# Finding the biaxial strain in the (001) plane that gives Ni3Pd2RuSi3 (Amm2) a chosen volume per atom

For Ni3Pd2RuSi3 (Amm2), we need the biaxial strain in the (001) plane at which its volume per atom comes to 13.18 Å³ within 0.02 Å³. We find it with revPBE runs in SIESTA. We can run at -1.5, 0, +1.5 and +3 % only.

The first run, at +1.5 %, gives 13.01 Å³. The value so far is too low. Since stretching a crystal usually gives it more volume, the next run uses +3 %, which gives 13.18 Å³. Since this falls within the tolerance, no further run is needed.